Search of crystals with the cubic perovskite structure for a specified value of elastic constant C44

Among 13 crystals with the cubic perovskite structure, which one has an elastic constant C44 of 39.4 GPa, to within 5.0 GPa? Candidates are calculated one after the other with r2SCAN in VASP 6.6.1. Earlier calculations provide the formation energy for every candidate, as summarised in the following table.

| candidate | formation energy (eV/atom) |
|---|---|
| CsCdCl3 | −1.771 |
| AlGaO3 | −1.754 |
| MgAgF3 | −2.791 |
| LaCuO3 | −2.280 |
| YAlO3 | −3.585 |
| YCuO3 | −2.106 |
| SrZrO3 | −3.597 |
| GdGaO3 | −2.783 |
| SrHfO3 | −3.719 |
| TlPbBr3 | −1.044 |
| SrTiO3 | −3.499 |
| CsMgF3 | −3.482 |
| BaTiO3 | −3.451 |

In earlier results for crystals with the cubic perovskite structure, those with a higher formation energy have mostly shown a lower elastic constant C44. The search makes use of this relation when selecting candidates.

The search begins with SrZrO3. Its elastic constant C44 is calculated to be 79.7 GPa. Being above the target, this result points to a crystal with a higher formation energy. MgAgF3, whose formation energy is −2.791 eV/atom, gives 38.4 GPa. The value agrees with the target of 39.4 GPa within the tolerance, so this crystal is the one being looked for.